Target formation energy among crystals that contain niobium

The 10 crystals that contain niobium are searched for a formation energy of -2.6990 eV/atom, within 0.1000 eV/atom, by calculating one candidate at a time with PBEsol in GPAW 26.7.0.

Earlier calculations give the following values of mean nearest-neighbour distance for the candidates:

| candidate | mean nearest-neighbour distance (Å) |
|---|---|
| ZrTi2NbSi4 (Pm) | 2.5048 |
| TaNb2P3 (Cc) | 2.5154 |
| HfNbO4 (P-42_1m) | 2.0326 |
| Ba3Nb2SnO9 (P-3m1) | 2.1622 |
| TiNbO4 (Pmn2_1) | 1.9704 |
| KBaHfNbO6 (F-43m) | 2.1800 |
| NbW2 (CdI2 type) | 2.7123 |
| HfNbO4 (I4_1/a) | 2.0026 |
| NbNi (WC type) | 2.6617 |
| Ta3NbAs4P4 (Cm) | 2.5138 |

For crystals that contain niobium, earlier results link a larger mean nearest-neighbour distance mostly to a higher formation energy. The search uses this to choose candidates. The search starts with NbW2, whose formation energy comes out as 0.3859 eV/atom. This is too high, so a crystal with a smaller mean nearest-neighbour distance comes next: HfNbO4 (P-42_1m), with 2.0326 Å. It gives -2.9964 eV/atom. By a straight line through the last two results, the target lies at a mean nearest-neighbour distance of about 2.0924 Å. Ba3Nb2SnO9 (2.1622 Å) is nearest and yields -2.6999 eV/atom. This crystal meets the target -2.6990 eV/atom within the tolerance and ends the search after three runs.